The task was to set the biaxial strain in the (100) plane so that Sr2NbRuO6 (P4/mmm) had a volume per atom of 13.26 Å³, within 0.02 Å³. Calculations with PET-OMat-S in UPET answered it. Runs were possible only at 0, +0.8, +1.6 and +2.4 %.

The first run was at +2.4 %. It gave 13.56 Å³. Stretching a crystal usually gives it more volume. The value so far was too high, so this fixed the side to search. We ran +0.8 % and obtained 13.26 Å³. The result was close enough to the target of 13.26 Å³. The search ended after two runs.